The elastic constant C11 across crystals of space group P-4m2 and the crystal closest to a target

The task: find, among 8 crystals of space group P-4m2, a crystal whose elastic constant C11 is 114 GPa within 2 GPa. We run PET-OMat-S in UPET 0.3.1, one candidate at a time. The table shows the volume per atom of every candidate, taken from earlier calculations.

<table>
<tr><th>candidate</th><th>volume per atom (Å³)</th></tr>
<tr><td>In4SbAsP2</td><td>29.62</td></tr>
<tr><td>Si3Sn</td><td>23.81</td></tr>
<tr><td>AlBSb2</td><td>24.12</td></tr>
<tr><td>Fe2Co3Pd3</td><td>12.95</td></tr>
<tr><td>Y2MnIrPb2</td><td>23.76</td></tr>
<tr><td>Ga2FeMoGe2</td><td>16.08</td></tr>
<tr><td>SiGe2Pb</td><td>27.16</td></tr>
<tr><td>MgHgSe2</td><td>28.83</td></tr>
</table>

Earlier results for crystals of space group P-4m2 show that those with a larger volume per atom mostly have a lower elastic constant C11. We use this to choose the next candidate.

The first calculation, for Si3Sn, gives an elastic constant C11 of 132 GPa. Too high. We move to a larger volume per atom and take SiGe2Pb, with 27.16 Å³, which gives 83 GPa. Drawing a line through the last two points, the target sits near a volume per atom of 25.04 Å³. AlBSb2 comes closest with 24.12 Å³ and gives 114 GPa. That is close enough to 114 GPa. This crystal is the answer, and the search took three runs.